Using MACE with MACE-MPA-0, we calculate the shear modulus of 10 crystals of space group Cc that contain oxygen one at a time until one comes within 1.00 GPa of 59.22 GPa.

From earlier calculations, we have the following values of formation energy for the candidates.

| candidate | formation energy (eV/atom) |
|---|---|
| Al2Ga2CO4 | −1.9240 |
| TiSiN2O | −1.7406 |
| Sc4Ga2Ge3O15 | −2.6450 |
| Mg2SiGeO6 | −2.6292 |
| ScBSO2 | −2.4348 |
| GeCO4 | −1.3399 |
| BaGa2O4 | −2.3733 |
| YAlO3 | −3.3522 |
| Ge2PNO | −0.4306 |
| SiSnN2O | −0.9954 |

Earlier results for crystals of space group Cc that contain oxygen show that those with a higher formation energy mostly have a lower shear modulus, which helps guide the choice here. The first candidate is Al2Ga2CO4, with a shear modulus of 48.94 GPa. Since the result is below the target, the next candidate should have a lower formation energy. We pick Sc4Ga2Ge3O15 (−2.6450 eV/atom), which gives 58.83 GPa. This is the crystal we were looking for, so the search stops here.